I searched 12 crystals that contain magnesium for a minimum direct gap of 4.6 eV within 0.3 eV. The minimum direct gap of each candidate was computed individually with PBE0@PBE in GPAW. The structures used here had previously been relaxed with PBE.

The search draws on the known mean atomic mass of each candidate, given in this table.

```
candidate     structure  mean atomic mass (u)
MgCd2Te2Se         P3m1                    97
MgTe             P6_3mc                    76
MgZn5O6           P-4m2                    37
MgCdW2O8             P2                    53
MgZn3Se2S2         P3m1                    55
MgZnO2           Pmc2_1                    30
MgZnF4          P-42_1m                    28
MgZnCd2Se2S2       Fmm2                    67
MgZnW2O8             P2                    49
MgF2           fluorite                    21
MgCdGe2O4            Pm                    43
MgPb4Se2S3           Cm                   111
```

Among crystals that contain magnesium, a higher mean atomic mass has mostly gone with a smaller minimum direct gap in earlier results. This guided the choice of candidates.

I began with MgCdGe2O4, which gave 3.9 eV. The value was too low. MgZn5O6 has a lower mean atomic mass (37 u) and gave 3.4 eV. MgZn5O6 did not follow the expected trend, and its result lies further from the target. Factors other than the mean atomic mass evidently play a part. To bring the value up, I chose MgF2, whose mean atomic mass is lower at 21 u. Its result was 9.8 eV. I estimated the required mean atomic mass at about 34 u with a straight line through the last two points. MgZnO2, at 30 u, was the closest match left and gave 4.5 eV. This crystal is the one that was sought, and the search ended after four runs.